Among 9 crystals that contain phosphorus, the aim is to find one whose transverse speed of sound equals 2.553 km/s to within 0.070 km/s. Candidates are calculated one after another with SevenNet-l3i5 in SevenNet 0.13.0.

The mean atomic mass of each candidate is already known and is listed below.

```
candidate   structure  mean atomic mass (u)
Ga5AsP4          Imm2                  54.7
Al8AsP7          P3m1                  31.7
ScAlP2         P4/mmm                  33.5
In4As3P          Amm2                  89.4
Al2SbP          P-4m2                  51.7
Ti2PBr          P-6m2                  51.7
TiMoP2           Imm2                  51.4
Zn2Ge2As3P         C2                  66.5
ZrCuP           P-62m                  61.9
```

For crystals that contain phosphorus, earlier results indicate that the mean atomic mass and the transverse speed of sound mostly move in opposite directions: a higher mean atomic mass tends to accompany a smaller value of transverse speed of sound. The choice of candidates follows this.

First, ScAlP2 is calculated, giving a transverse speed of sound of 3.227 km/s.

Too high a value calls for a higher mean atomic mass, so TiMoP2 (51.4 u) follows. It gives 3.531 km/s.

With TiMoP2, the result moved away from the target. The mean atomic mass is therefore not all that counts, and further candidates are needed. To bring the value down, the next candidate is Zn2Ge2As3P, with a higher mean atomic mass of 66.5 u. Its result is 2.236 km/s.

From a linear estimate, the target corresponds to a mean atomic mass of about 62.8 u. The search continues with ZrCuP, whose mean atomic mass of 61.9 u is nearest, and obtains 2.570 km/s.

With this result the search for a crystal matching 2.553 km/s is complete.